The pressure required for a target minimum direct gap in Zr2TiGeO8 (Cm)

The aim was to find the pressure for which the minimum direct gap of Zr2TiGeO8 (Cm) equals 3.554 eV within 0.006 eV. All runs used PBEsol in VASP. Calculations are available only at the following settings: 0, 5, 10, 15 and 20 GPa.

An initial calculation at 0 GPa yields 3.519 eV.

A value below the target at the limiting setting restricted the search to the settings on the opposite side. Accordingly, 10 GPa was chosen for the second run, and it gave 3.583 eV.

The straight line through the last two points meets the target at roughly 5.5 GPa. We therefore ran 5 GPa, the nearest available setting, and obtained 3.552 eV.

The result is within the tolerance, so no further runs were required.